### Tuning the mean nearest-neighbour distance of TiSn3Se5S3 (P3m1) by biaxial strain in the (0001) plane

At which biaxial strain in the (0001) plane does the mean nearest-neighbour distance of TiSn3Se5S3 (P3m1) come to 2.6220 Å, within 0.0007 Å? I settle this with PBE+D3(BJ) calculations in VASP. The set of settings I can compute is fixed to -0.5, 0, +0.5 and +1 %, and no other setting can be checked.

I begin with a run at 0 % and obtain 2.6167 Å.

So far the value is too low. It is known that stretching a crystal usually moves its atoms apart. I therefore choose +0.5 % as the next setting and obtain 2.6216 Å.

This is within the tolerance, so I stop here.